At which shear strain between [001] and [010] does the effective hole mass of GeSn3O8 (Pmmm) come to 1.83 mₑ, within 0.03 mₑ? Calculations with PBE, run in VASP, are used to find out. The settings open to calculation are limited to 0, +0.75, +1.5 and +2.25 %.

The first run, at 0 %, gives 1.61 mₑ. A value below the target from the first run, taken at an end of the range, leaves only one direction open. Next in that direction is +0.75 %, with a result of 1.66 mₑ. The last step went the right way but not far enough, so the next run is at +1.5 %. It gives 1.81 mₑ. As this is within the tolerance around the target, the search ends.